## Finding the strain along [001] under uniaxial stress that gives RbCaIBr2 (Pmma) a chosen volume per atom

We want to find the strain along [001] under uniaxial stress at which the volume per atom of RbCaIBr2 (Pmma) reaches 40.785 Å³, within 0.040 Å³. To answer this, we run PBE calculations in VASP 6.6.1. We are restricted here to a fixed set of settings, namely -2.4, -1.2, 0, +1.2 and +2.4 %.

Our starting point is 0 %. There the result is 40.979 Å³.

The result is too high. Physics helps with the next choice here: stretching a crystal usually gives it more volume. Following this, we move to -1.2 %, which gives 40.794 Å³. Since this falls within the tolerance, the search ends after two runs.